# A screen of crystals that contain molybdenum for a chosen elastic constant C33

The aim is to find, among 10 crystals that contain molybdenum, a crystal with an elastic constant C33 of 437.93 GPa, accepted within 20.00 GPa. Each candidate is calculated separately with PBE, using VASP 6.6.1. Earlier calculations provide the volume per atom for every candidate, as shown in the following table.

```
candidate,volume per atom (Å³)
NbMo2 (I4/mmm),16.5
WMo3N4 (P-6m2),10.2
MoP (WC type),14.5
TiTaMo2 (P4/mmm),16.4
TaMoN2 (P-3m1),10.5
MoSiC2 (P6_3mc),11.7
NbCr2MoN2 (P4mm),11.0
Al3Mo2 (I4/mmm),15.5
ReMoP2 (P-3m1),14.4
MoN (WC type),10.2
```

Previous results for crystals that contain molybdenum point to a common trend, in which candidates with a larger volume per atom mostly have a lower elastic constant C33. This trend is used to pick the next candidate.

1. Starting with NbMo2, the calculated elastic constant C33 is 394.00 GPa.
2. To bring the value up, the next candidate should have a smaller volume per atom. The choice is TiTaMo2, at 16.4 Å³, which gives 268.34 GPa.
3. Contrary to the rule of thumb, TiTaMo2 lies further from the target than the previous candidate. This shows that the volume per atom is not the only factor, and the search goes on. Because the value is too low, the search turns to ReMoP2, which has a smaller volume per atom (14.4 Å³). The calculation gives 457.87 GPa.

This value matches 437.93 GPa within the tolerance, so this crystal is the one that was looked for.